The search seeks, among 8 crystals that contain copper, one with a transverse speed of sound of 2.790 km/s to within 0.050 km/s, calculating each candidate in turn with PBE in the unnamed code.

For each candidate the mean atomic mass is known beforehand:

```
candidate,mean atomic mass (u)
Hf2AlCuO6 (R3),54.35
AlGaCu2O4 (P-3m1),35.97
CaCu5 (P6/mmm),59.63
Li2CuMo2O8 (P-1),30.56
LuInCu2O4 (P-3m1),60.11
Ti2AlCuO6 (R3),28.23
CuInS2 (Pmn2_1),60.62
CuAg3SO (R3m),72.54
```

Earlier results for crystals that contain copper show that those with a higher mean atomic mass mostly have a lower transverse speed of sound, which guides the choice of candidates.

The first calculation, of CaCu5, yields 2.517 km/s.

Too low, so the search turns to a lower mean atomic mass, choosing Hf2AlCuO6 (54.35 u), which gives 2.804 km/s.

The search ends here, as this crystal fulfils the requirement.